Crystals that contain cadmium: finding a match for a target minimum direct gap

Here we have 14 crystals that contain cadmium, and we want the one whose minimum direct gap is 2.222 eV, within 0.200 eV. We'll compute minimum direct gap candidate by candidate with G0W0@PBE in VASP. All structures had already been relaxed with r2SCAN before these calculations.

We start from the mean atomic mass of each candidate, which is already known:

```json
[
  {"candidate": "CdP2", "structure": "Pna2_1", "mean atomic mass (u)": 58.1},
  {"candidate": "Zn2CdSe2S", "structure": "P3m1", "mean atomic mass (u)": 72.2},
  {"candidate": "Cd2SeS", "structure": "P-4m2", "mean atomic mass (u)": 84.0},
  {"candidate": "CdZnS2", "structure": "P-4m2", "mean atomic mass (u)": 60.5},
  {"candidate": "Zn3CdO4", "structure": "Amm2", "mean atomic mass (u)": 46.6},
  {"candidate": "CdGe2SnO7", "structure": "C2", "mean atomic mass (u)": 44.4},
  {"candidate": "ZnCdC2O6", "structure": "R-3", "mean atomic mass (u)": 29.8},
  {"candidate": "CsCdCO3F", "structure": "P-6m2", "mean atomic mass (u)": 46.3},
  {"candidate": "CdS", "structure": "wurtzite", "mean atomic mass (u)": 72.2},
  {"candidate": "KCdCO3F", "structure": "P-6m2", "mean atomic mass (u)": 32.9},
  {"candidate": "SrCd2As2", "structure": "P-3m1", "mean atomic mass (u)": 92.5},
  {"candidate": "MgCdS2", "structure": "R-3m", "mean atomic mass (u)": 50.2},
  {"candidate": "CdF2", "structure": "fluorite", "mean atomic mass (u)": 50.1},
  {"candidate": "CsCdF3", "structure": "cubic perovskite", "mean atomic mass (u)": 60.5}
]
```

So to pick the next candidate, we lean on what earlier results show for crystals that contain cadmium: those with a higher mean atomic mass mostly have a smaller minimum direct gap. We begin with ZnCdC2O6 and get a minimum direct gap of 6.345 eV. Too high. Next is CdZnS2, whose mean atomic mass is higher at 60.5 u, and it gives 2.297 eV. That matches the target of 2.222 eV within the tolerance, so this crystal is the one we wanted.